Using the unnamed code at the PBEsol level, I search 11 films that contain zinc for an electron affinity of 4.84 eV, with a tolerance of 0.05 eV, calculating one candidate at a time.

I start from the band gap values of the candidates, known from earlier calculations and collected in the following table.

| candidate | crystal structure | film | band gap (eV) |
|---|---|---|---|
| Mg2Zn2Se3O(11-20) | – | 8 Å, O at the surface | 1.702 |
| Zn4BeTe2Se3(100) | Imm2 | 4.0 Å | 2.089 |
| ScZn2Te3H(11-20) | P-6m2 | 3.9 Å | 0.715 |
| ZnBeTe2(110) | I-42d | 10.3 Å | 1.661 |
| Sr2ZnBiP(010) | P2_1/m | 8.9 Å | 0.745 |
| Zn4Se3S(11-20) | R3m | 7.9 Å | 2.035 |
| Mg9Zn4Sn2O15(100) | – | 13 Å, Sn at the surface | 0.719 |
| ScZnAlO4(11-20) | R3m | 4.8 Å | 2.897 |
| MgZn2CdS4(11-20) | P3m1 | 7.8 Å | 2.431 |
| MgZn2N2(10-11) | P-3m1 | 12.8 Å | 0.337 |
| ZnTe(110) | zinc blende | 4.3 Å | 2.322 |

Earlier results for films that contain zinc show that those with a larger band gap mostly have a smaller electron affinity. I use this trend to guide the choice of the next candidate.

1. The first candidate is Zn4BeTe2Se3(100), for which I obtain 3.26 eV.
2. The value lies below the target, so I select ScZn2Te3H(11-20), with a smaller band gap of 0.715 eV. I find 4.86 eV.

The value agrees with 4.84 eV within the tolerance, so this crystal is the answer to the search.